For ZrTi3P2Te4 (single layer), find the biaxial strain in its plane at which the work function comes to 5.174 eV within 0.009 eV. Each run is a calculation with PBEsol in VASP. The setting must be one of 0, +1.5, +3 and +4.5 %, as no other runs are possible.

The first run, at +4.5 %, gives 5.225 eV.

Result of the first run: too high, at an extreme setting. That leaves the settings on one side only. Next: +1.5 %, which gives 5.110 eV.

A straight line through the last two runs reaches the target at about +3.2 %. The nearest available setting is +3 %, which gives 5.172 eV.

That result is close enough to the target of 5.174 eV, and the search stops after three runs.